The aim is to find the biaxial strain in the (010) plane at which GaAl3N4 (Pm) has a maximum zone-centre phonon frequency without LO shift of 726.7 cm⁻¹, to within 2.0 cm⁻¹. Runs are made with r2SCAN in the unnamed code. Only the following settings can be run: -2, -1, 0, +1 and +2 %.

At 0 % the result is 748.6 cm⁻¹. Too high. One run alone does not tell which way to move, so a second run follows at +2 %, giving 726.6 cm⁻¹. That is close enough to the target 726.7 cm⁻¹, and the search ends after two runs. Between the runs, an interpolation puts the exact value of 726.7 cm⁻¹ at about +1.99 %.